In this exercise, the Debye temperature of 12 crystals of space group R-3m that contain nickel is calculated one candidate at a time, using EAM in LAMMPS, until one comes within 6.00 K of 347.23 K.

The table below lists the mean nearest-neighbour distance of every candidate, taken from earlier calculations.

| candidate | mean nearest-neighbour distance (Å) |
|---|---|
| Ni6Pt | 2.4873 |
| Fe2NiPt | 2.5210 |
| Ni4Pt | 2.4897 |
| Fe4Ni3 | 2.5158 |
| CoNi3Pd4 | 2.6378 |
| Al2Ni5Pt | 2.4930 |
| FeCo2Ni | 2.5049 |
| Fe2CoNi | 2.5143 |
| Co2NiCu | 2.4959 |
| CoNiPt2 | 2.5981 |
| NiAg | 2.7303 |
| AlNi | 2.5055 |

For crystals of space group R-3m that contain nickel, previous calculations suggest that as the mean nearest-neighbour distance rises, the Debye temperature tends to fall. We choose the next candidate on that basis.

Our first candidate, Fe2CoNi, gives 353.75 K.

Too high. A larger mean nearest-neighbour distance should help, so Fe2NiPt is next, with a mean nearest-neighbour distance of 2.5210 Å. It gives 269.44 K.

This is too low, so the next candidate should have a smaller mean nearest-neighbour distance: Fe4Ni3, with 2.5158 Å. It gives 350.50 K.

That is within the tolerance, so the search ends here after three runs.